For AlBAs2 (R3m), a phonon-limited hole mobility at 300 K of 702.78 cm²/(V s) is targeted, with a tolerance of 3.00 cm²/(V s). The biaxial strain in the (0001) plane is varied, and each setting is calculated with PBEsol in Quantum ESPRESSO 7.5. The mobility also draws on other calculations: HSE06 bands from VASP, and GGA electron–phonon couplings from Quantum ESPRESSO. The search is restricted to -2.25, -1.5, -0.75 and 0 %, since runs are possible at these settings alone.

At −1.5 %, the result is 689.00 cm²/(V s).

Since the value is too low and one run gives no direction, the next run is at 0 %. It yields 636.74 cm²/(V s).

The last step went the wrong way. The next run is at −2.25 %, on the other side. It gives 701.40 cm²/(V s).

This result lies within the tolerance, so the search ends here.

The table that follows records each run in the sequence in which it was performed.

| strain (%) | hole mobility at 300 K (cm²/(V s)) |
|---|---|
| −1.5 | 689.00 |
| 0 | 636.74 |
| −2.25 | 701.40 |